Target maximum zone-centre phonon frequency without LO shift within crystals of three elements

Using MACE-MPA-0 in MACE 0.3.16, candidates from 11 crystals of three elements are calculated in turn to find a maximum zone-centre phonon frequency without LO shift of 353 cm⁻¹, within 10 cm⁻¹.

Mean nearest-neighbour distance of each candidate, from earlier calculations:

```
candidate  structure  mean nearest-neighbour distance (Å)
Ga2In5Sb7        R3m                                 2.79
SrLiO2        P4/mmm                                 2.15
Ru2SiGe       Pmn2_1                                 2.48
Li2CuSb      Heusler                                 2.75
Ti2RuMo       P4/mmm                                 2.70
AlAuS2         P-3m1                                 2.53
Mn3Cu2O5        R-3m                                 2.19
Al2CuPt         P2/m                                 2.61
Cu2AgRu       P4/mmm                                 2.65
TiMoC           P3m1                                 2.12
LuNbO4          Cmmm                                 2.04
```

The choice follows earlier results for crystals of three elements: those with a larger mean nearest-neighbour distance mostly have a lower maximum zone-centre phonon frequency without LO shift.

Starting with Al2CuPt: 307 cm⁻¹.

Since the value is too low, AlAuS2 is tried next for its smaller mean nearest-neighbour distance of 2.53 Å. It gives 347 cm⁻¹.

Found after two runs: this crystal is within the tolerance of the target value.